At which biaxial strain in the (0001) plane does the mean nearest-neighbour distance of AlGa4P4N (R3m) reach 2.2334 Å? A deviation of 0.0020 Å is allowed. The runs use PET-OMat-S in UPET 0.3.1. The settings at which a calculation may be performed are restricted to -4.5, -3, -1.5 and 0 %.

Start at 0 %. The result is 2.2497 Å.

So far the result was too high. It is known that stretching a crystal usually moves its atoms apart. That pointed to -1.5 % as the next setting. The run gave 2.2334 Å.

This is within the tolerance. The search ends here.